# Matching a required minimum direct gap within crystals that contain zinc

Goal: pick, from 11 crystals that contain zinc, a crystal with a minimum direct gap of 0.829 eV within 0.040 eV. The minimum direct gap comes from PW91 runs in GPAW, one candidate at a time. We relax all structures with PBEsol before these calculations.

The mean atomic mass is known beforehand for each candidate:

| candidate | mean atomic mass (u) |
|---|---|
| ZnCd3HgS5 (Cm) | 76.3 |
| Zn3PbTe2Se2 (Cm) | 102.1 |
| ZnCd3HgSe5 (Cm) | 99.8 |
| ZnP2 (P4_12_12) | 42.4 |
| Mg3Zn5SeS7 (P3m1) | 44.0 |
| ZnCO3 (R-3c) | 25.1 |
| Zn6Te5Se (C2) | 92.4 |
| MgZn3O4 (P3m1) | 35.6 |
| LiZn3SbO6 (R-3c) | 38.3 |
| ZnCd2Te3 (Imm2) | 112.2 |
| MgZn3O4 (Cm) | 35.6 |

For crystals that contain zinc, earlier results link a higher mean atomic mass to a smaller minimum direct gap in most cases, and the search follows this trend.

Starting with ZnCO3, we obtain 4.662 eV.

To bring the value down, we pick a crystal with a higher mean atomic mass, Zn3PbTe2Se2 at 102.1 u. It gives 1.283 eV.

Above target. Next comes ZnCd2Te3, with a higher mean atomic mass (112.2 u), and the result is 0.828 eV.

The result lies within the tolerance, so this is the crystal we look for, found after three runs.